The question is at which share of In replaced by Pb the density of In2Ru (P4/mmm) reaches 8.808 g/cm³, within 0.200 g/cm³. Calculations with r2SCAN in the unnamed plane-wave code answer it. Calculations are available only at 0, 25, 50, 75 and 100 %, so the answer must be chosen from these settings.

The first run, at 50 %, gives 10.397 g/cm³. The value is too high so far, and the direction of change is not yet known, so 25 % is tried next. The result is 9.660 g/cm³. Still short of the target, the search continues in the same direction at 0 %, which yields 8.693 g/cm³. The target of 8.808 g/cm³ is thereby reached within the tolerance, after three runs in total. Interpolation between the runs puts the exact value of 8.808 g/cm³ at about 3.0 %.